Aim: find the pressure at which ScVSi2 (Pmma) has a lattice parameter c of 3.978 Å, within 0.010 Å. The runs use MACE-MPA-0 in MACE. We can run at 0, 2.5, 5 and 7.5 GPa and at no other settings.

The first run, at 0 GPa, gives 4.230 Å. Because pressure usually shortens the lattice parameters, and the current value is too high, 2.5 GPa is the setting to try next. It gives 4.141 Å. Drawing a straight line through the last two points puts the target near 7.1 GPa. We run the nearest available setting, 7.5 GPa, and get 3.980 Å. That is near enough to 3.978 Å. Search finished after three runs.